Finding the share of K replaced by Rb that gives K4ZnP2 (R-3m) a chosen transverse speed of sound

This part searches for a value of the share of K replaced by Rb that brings the transverse speed of sound of K4ZnP2 (R-3m) to 1.771 km/s. Results within 0.010 km/s count as a match. The method is PBEsol, and the program is VASP. Runs are possible only at the following settings: 25, 50, 75 and 100 %.

At 75 %, the first run gives 1.687 km/s.
The first result is too low. It is not yet clear which way to go. To find out, a run at 100 % follows. It gives 1.602 km/s.
Following a straight line through the last two points, the target lies near 50 %. The next run is therefore at 50 %. It gives 1.773 km/s.
This result is within the tolerance of the target. The search ends here.